The question here is at which strain along [100] under uniaxial stress the transverse strain of WMoN2 (Pmm2) reaches -0.370 %, to within 0.040 %. We answer it with r2SCAN calculations in VASP 6.6.1. Keep in mind that the search is limited to the settings -1.5, -0.75, +0.75 and +1.5 %, because runs can only be carried out at these.

Our first calculation is at +0.75 %. The result is -0.179 %.

The result so far is too high. Since a crystal that is stretched in one direction usually shrinks across it, the next setting should lie on the side that corrects this, so we ran +1.5 %, which gave -0.356 %. This meets the target within the tolerance, and the search stops here. All together, two runs were made.